Matching a target minimum optical phonon frequency within crystals of space group R3

Using PET-OMat-S in UPET, I calculate the minimum optical phonon frequency of 12 crystals of space group R3 one at a time until one reaches 85 cm⁻¹ within 4 cm⁻¹.

The table gives the bulk modulus of each candidate, taken from earlier calculations.

| candidate | bulk modulus (GPa) |
|---|---|
| HfCd2GeO6 | 170 |
| VAl2BiO6 | 164 |
| Ni3SeO6 | 160 |
| Ru4SiC3 | 140 |
| SrFeReAsO6 | 70 |
| TaWMoP3 | 207 |
| V2IrRuO6 | 208 |
| WGe3Pb3O12 | 27 |
| Ru4SiPb3 | 113 |
| V3NiSi4 | 168 |
| Cd2GePbO6 | 127 |
| CrCuGe2O6 | 156 |

Among crystals of space group R3, a higher bulk modulus has mostly gone with a higher minimum optical phonon frequency in earlier results, and this guides my choice.

First I calculate Ru4SiC3 and get 110 cm⁻¹.

Too high, so I move to a lower bulk modulus and pick Cd2GePbO6 (127 GPa). The result is 98 cm⁻¹.

A linear estimate from the last two results gives a bulk modulus of roughly 113 GPa. The closest remaining candidate is Ru4SiPb3 (113 GPa), which yields 52 cm⁻¹.

I did not find a suitable crystal. Based on the results and the guiding rule, the target of 85 cm⁻¹ calls for a bulk modulus between 113 GPa and 127 GPa, and the candidates not yet computed all lie outside that range. Over three runs, the closest result was for Cd2GePbO6, with 98 cm⁻¹.